The lattice parameter a of ScTaSn2O6 (Fm-3m) as a function of pressure

The aim is to find the pressure that brings the lattice parameter a of ScTaSn2O6 (Fm-3m) to 7.8922 Å, to within 0.0100 Å. Calculations use PBE in SIESTA. Only the settings 0, 5, 10 and 20 GPa are available for runs.

A first run at 0 GPa returns 8.1641 Å.

So far the result is too high. Given that pressure usually shortens the lattice parameters, 10 GPa is the natural next step, and it gives 8.0157 Å.

Drawing a straight line through the last two points puts the target near 18.3 GPa. We run the closest available setting, 20 GPa, and get 7.8974 Å.

Since this falls within the tolerance, no further run is needed.